The question here is at which biaxial strain in the (001) plane the volume per atom of TiSnPb2O6 (Fm-3m) reaches 12.520 Å³, to within 0.020 Å³. We answer it with r2SCAN+SOC calculations in the unnamed code. The available settings are -2.25, -1.5, -0.75 and 0 %. Any answer therefore has to be one of these values.

A first run at -1.5 % returns 12.622 Å³. The result so far is too high. Since stretching a crystal usually gives it more volume, the next setting should lie on the side that corrects this, so we ran -2.25 %, which gave 12.514 Å³. This result meets the target within the tolerance, so we stopped the search at this point. An interpolation between the runs suggests that about -2.208 % would give exactly 12.520 Å³.